For GaN (wurtzite), I searched for the pressure that sets its minimum direct gap to 1.71 eV, within 0.01 eV, using PBE in VASP 6.6.1. The settings available to me were limited to 0, 1.5, 3, 4.5 and 6 GPa.

At 3 GPa, the result is 1.83 eV. The result is too high, and I do not yet know which way to turn. At 6 GPa, I get 1.94 eV. A straight line through the last two runs reaches the target at about -0.3 GPa. The nearest setting available is 0 GPa, and it gives 1.72 eV. With 1.72 eV at 0 GPa, I have reached 1.71 eV within the tolerance, after three runs.